This search finds the thickness of a film with (110) faces for which the band gap of CdSe (zinc blende) equals 1.06 eV within 0.02 eV. Calculations: WC, GPAW. Geometries were taken from an earlier relaxation with PBE. The available settings are 6.6, 8.8, 11 and 13.2 Å. No other settings can be run.

A first calculation at 6.6 Å returns 1.48 eV. The first run used an end setting and gave a value that was too high. Only settings on one side remain. The next is 8.8 Å, which gives 1.34 eV. That is closer, but not there yet. Going further, to 13.2 Å, gives 1.07 eV. The value is close enough. The search ends after three runs.